The question addressed here is which of 11 crystals that contain cobalt has a mean nearest-neighbour distance of 2.481 Å, within 0.008 Å. The mean nearest-neighbour distance is calculated for one candidate at a time with SevenNet-l3i5 in SevenNet 0.13.0. The table below gives the mean atomic mass, known in advance, for every candidate.

```
candidate	structure	mean atomic mass (u)
Al6CoNiCu4	P2/m	44
CoSbO4	I-4m2	41
CoNi3	I4/mmm	59
Co2ReGe	Heusler	94
CoNi4Si10	R-3m	38
Co7Ru	P4/mmm	64
Al4CoNiPt2	Pm	77
Al4Fe2CoRh	P4/mmm	48
FeCoNi	P2/m	58
TiCo4Mo5Si6	Amm2	58
DyCoSi	Pnma	83
```

For crystals that contain cobalt, the mean atomic mass and the mean nearest-neighbour distance have been found to rise together in most cases, which informs the selection of the next candidate. For CoSbO4, the first candidate, the mean nearest-neighbour distance is found to be 1.996 Å. This result is too low, so a crystal with a higher mean atomic mass is taken next: Co2ReGe, whose mean atomic mass is 94 u. It gives 2.537 Å. Joining the last two results by a straight line indicates a mean atomic mass of roughly 89 u for the target. The nearest remaining candidate is DyCoSi (83 u), which gives 2.517 Å. According to a straight line through the two most recent results, the target corresponds to a mean atomic mass of about 63 u. The candidate closest to this value is Co7Ru, with 64 u, and it produces 2.492 Å. The value lies above the target. The next candidate is therefore CoNi3, with a lower mean atomic mass of 59 u, and its calculation yields 2.481 Å. With this value the search is complete, as this crystal meets the requirement.